Here we have 11 crystals that contain lutetium, and we want the one whose minimum direct gap is 6.581 eV, give or take 0.100 eV. The minimum direct gap of each candidate gets calculated with HSE06@PBE in GPAW, one after the other. Before any of these calculations, the crystal structures had been relaxed with r2SCAN, which is another method.

The table gives the mean atomic mass for all the candidates, known beforehand.

| candidate | structure | mean atomic mass (u) |
|---|---|---|
| La2LuAl3O9 | Cmmm | 45 |
| LuTaO4 | C2/c | 70 |
| LuYTa2O8 | P2 | 63 |
| LuYAl2O6 | P-3m1 | 41 |
| LuYSi2O7 | C2 | 39 |
| CsLuC2O6 | C2/c | 43 |
| LaLuAl2O6 | I-42m | 46 |
| Lu2Se3 | R-3c | 117 |
| LuYO3 | P3m1 | 62 |
| CsLuCdS3 | Cmcm | 86 |
| Lu2MgO4 | I4/mmm | 63 |

So for crystals that contain lutetium, earlier results say the mean atomic mass and the minimum direct gap mostly move in opposite directions. A higher mean atomic mass tends to mean a smaller minimum direct gap, and we pick on that basis.

Our first calculation is for Lu2MgO4, which comes to 5.063 eV.

Below the target. Next is LuYSi2O7, whose mean atomic mass is lower at 39 u, giving 6.636 eV.

This is the crystal that meets 6.581 eV, and we stop.